At which biaxial strain in the (0001) plane does the Fermi velocity of LiRh (WC type) reach 4.230 ×10⁵ m/s, within 0.030 ×10⁵ m/s? Calculations with PBEsol+SOC in FLEUR answer this. The geometries come from an earlier relaxation with PBEsol. Calculations are available only at -3, -2, -1 and 0 %.

The first run, at 0 %, gives 4.078 ×10⁵ m/s. A result that is too low at an extreme setting leaves settings on one side only. The search therefore continued with -2 %. This run gave 4.415 ×10⁵ m/s. By a linear estimate, the target lies at about -0.9 %. The run is made at -1 %, the nearest possible setting. It yields 4.243 ×10⁵ m/s. The value is within the tolerance of the target, so the search stopped.